This section shows how the biaxial strain in the (0001) plane needed for a minimum direct gap of 2.669 eV in Ba2BiSbO6 (R-3) can be found by calculation. We accept a deviation of 0.005 eV and use PBEsol in VASP 6.6.1. In the present case, a calculation can be run at -1, -0.5, 0, +0.5 and +1 % only.

We begin at −1 % and obtain 2.741 eV. Since the first run sat at the edge of the available settings and its value was too high, the remaining settings all lie on one side. Of these, 0 % is tried next and gives 2.694 eV. The last two runs define a straight line, which crosses the target at approximately +0.53 %. At the nearest available setting, +0.5 %, we obtain 2.668 eV. This is within the tolerance of the target, so the search ends here after three runs.